### Choosing the strain along [001] under uniaxial stress at which TaNO (C2/m) attains a required volume per atom

We want the strain along [001] under uniaxial stress at which TaNO (C2/m) has a volume per atom of 13.384 Å³, within 0.008 Å³. To find it, runs are made with PBEsol in VASP. Only the settings -1.6, -0.8, 0, +0.8 and +1.6 % are available for calculation.

We begin at 0 %, which gives 13.426 Å³. The current value is too high. It is known that stretching a crystal usually gives it more volume, so the appropriate next step is −0.8 %, for which the value is 13.387 Å³. The value lies inside the tolerance, so the search finishes with two runs.